Target: lattice parameter b of GeSb2Te2Se2 (Imm2) equal to 5.95 Å ± 0.01 Å, varying the pressure. Method: r2SCAN, run in the unnamed code. The set of permitted settings is restricted to 0, 0.5, 1 and 2 GPa.

The first run, at 1 GPa, gives 5.99 Å. It is known that pressure usually shortens the lattice parameters. With the present value too high, the next run uses 2 GPa and gives 5.95 Å. The tolerance is met, and no further runs are needed. The search took two runs.